The question for FeNi3 (Cu3Au type) is which share of Ni replaced by Pt puts its volume per atom at 14.18 Å³, allowing 0.20 Å³ either way. We find out with r2SCAN calculations in the unnamed code. Calculations were possible only at 0, 33.3, 66.7, 83.3 and 100 %.

Starting with 33.3 %, we get 12.26 Å³. Since the value is too low and one run leaves the direction open, we add a run at 0 %, giving 10.85 Å³. A straight line through the last two runs reaches the target at about 79 %. The nearest available setting is 83.3 %, which gives 14.18 Å³. That is close enough to the target of 14.18 Å³, and the search stops after three runs.